Locating the pressure at which Ir (fcc) attains a target volume per atom

This study identifies, by calculation, the pressure required for the volume per atom of Ir (fcc) to equal 14.307 Å³ within 0.020 Å³. All runs use PBE as implemented in Quantum ESPRESSO 7.5. No settings other than 0, 4, 8 and 12 GPa were included in the calculations.

At 0 GPa, the first run returns 14.478 Å³. The present value is too high. Because pressure lowers the volume per atom, the appropriate next setting is 4 GPa, and this yields 14.317 Å³. As this matches 14.307 Å³ within the tolerance, the procedure is complete after two runs.